Using LDA in VASP, I searched for the strain along [111] under uniaxial stress at which InAs (zinc blende) has a volume per atom of 27.559 Å³, to within 0.020 Å³. The available runs cover -1.5, -0.75, 0, +0.75 and +1.5 % and nothing in between.

My first calculation is at 0 %. It gives 27.499 Å³. At this point the value was too low, and it is known that stretching a crystal usually gives it more volume. Following that, I tried +1.5 %, which gave 27.712 Å³.

From a straight line through the last two runs I expect the target near +0.42 %, so I go to +0.75 %, the closest available. The result is 27.602 Å³. Neither 0 % nor +0.75 % gives a result within the tolerance, although these neighbouring settings bracket the target of 27.559 Å³. +0.75 % is the closer of the two, with 27.602 Å³. If the value changes linearly between them, the target lies at about +0.44 %.